# The biaxial strain in the (001) plane at which Nb (bcc) attains a given volume per atom

To determine the biaxial strain in the (001) plane at which Nb (bcc) attains a volume per atom of 17.65 Å³, within 0.02 Å³, a series of PBEsol calculations was carried out in the unnamed code. Only the settings -1.5, -0.75, 0, +0.75 and +1.5 % can be examined, as the runs are restricted to these values.

Starting at 0 %, the calculation gives 17.55 Å³. It is known that stretching a crystal usually gives it more volume. As the result so far was too low, the search continued with +1.5 %, yielding 17.78 Å³.

From the last two runs, a linear estimate puts the target at roughly +0.65 %. The closest setting that can be used is +0.75 %, where the value is 17.66 Å³. That result falls within the tolerance, which brought the search to an end.

All runs mentioned in the preceding account are summarized below in their original order.

| strain (%) | volume per atom (Å³) |
|---|---|
| 0 | 17.55 |
| 1.5 | 17.78 |
| 0.75 | 17.66 |